The candidates are 9 crystals with the fluorite structure. The goal is a maximum zone-centre phonon frequency without LO shift of 326 cm⁻¹, within 7 cm⁻¹. We calculate the maximum zone-centre phonon frequency without LO shift of one candidate after another, with PET-OMat-S in UPET.

The mean nearest-neighbour distance of every candidate is known from earlier calculations. Here they are.

```json
[
  {"candidate": "CuRu2", "mean nearest-neighbour distance (Å)": 2.4438},
  {"candidate": "TiF2", "mean nearest-neighbour distance (Å)": 2.2485},
  {"candidate": "AuSn2", "mean nearest-neighbour distance (Å)": 2.9388},
  {"candidate": "RuSi2", "mean nearest-neighbour distance (Å)": 2.4587},
  {"candidate": "AgSn2", "mean nearest-neighbour distance (Å)": 2.9412},
  {"candidate": "RuGe2", "mean nearest-neighbour distance (Å)": 2.5728},
  {"candidate": "CuSn2", "mean nearest-neighbour distance (Å)": 2.8138},
  {"candidate": "CoMo2", "mean nearest-neighbour distance (Å)": 2.4819},
  {"candidate": "NiW2", "mean nearest-neighbour distance (Å)": 2.4974}
]
```

The rule for crystals with the fluorite structure is simple. A larger mean nearest-neighbour distance mostly comes with a lower maximum zone-centre phonon frequency without LO shift. So mean nearest-neighbour distance guides the search.

1. Start with RuSi2. The result is 290 cm⁻¹.
2. The result is below the target. We pick a crystal with a smaller mean nearest-neighbour distance. This is CuRu2, at 2.4438 Å. It gives 291 cm⁻¹.
3. Below the target. The next candidate, TiF2, has a smaller mean nearest-neighbour distance of 2.2485 Å. It gives 326 cm⁻¹.

This crystal matches the target. The search ends.